Finding the strain along [001] under uniaxial stress at which Zr2HfNbO8 (I-4) reaches a target volume per atom

The task is to find the strain along [001] under uniaxial stress at which Zr2HfNbO8 (I-4) has a volume per atom of 11.51 Å³, to within 0.01 Å³. Each run uses MACE-MPA-0 in MACE. Runs can only be done at -3, -2, -1 and 0 %. Nothing in between is available.

A first run at -2 % gives a value of 11.36 Å³. The value so far is too low. Since stretching a crystal usually gives it more volume, the next run moves to -1 %, which gives 11.43 Å³. A straight line through the last two runs reaches the target at about +0.1 %. The nearest available setting is 0 %, which gives 11.51 Å³. The target of 11.51 Å³ is met within the tolerance, and the search finishes after three runs.

Each run described in this section is given in the table, ordered by when it was made.

| strain (%) | volume per atom (Å³) |
|---|---|
| -2 | 11.36 |
| -1 | 11.43 |
| 0 | 11.51 |